A target band gap among crystals that contain titanium

We searched 11 crystals that contain titanium for a band gap of 6.3 eV within 0.1 eV, calculating one candidate at a time with HSE06 in VASP 6.6.1. The geometries come from an earlier PBEsol relaxation. Candidates and their mean atomic mass, known beforehand:

| candidate | mean atomic mass (u) |
|---|---|
| TiSnPb2O6 (Pmm2) | 67.7 |
| Mg2TiO4 (spinel) | 22.9 |
| CaTi2PbO6 (P4/mmm) | 43.9 |
| Ti2O3 (R-3c) | 28.7 |
| MgTi2PbO6 (I4mm) | 42.3 |
| TiO2 (Pnma) | 26.6 |
| Ce2TiO6 (P-3m1) | 47.1 |
| ZrTiO4 (Pmc2_1) | 33.8 |
| TiMoN2O2 (C2/m) | 34.0 |
| KLaTi2O6 (Amm2) | 37.0 |
| CaTiO3 (Pnma) | 27.2 |

Following earlier results for crystals that contain titanium, in which a higher mean atomic mass mostly came with a smaller band gap, the choice is made accordingly.

The search begins with Ce2TiO6, at 2.5 eV.

Too low. Next is Mg2TiO4, with the lower mean atomic mass of 22.9 u, giving 6.3 eV.

The target, 6.3 eV, is met within tolerance, so the search ends with this crystal after two runs.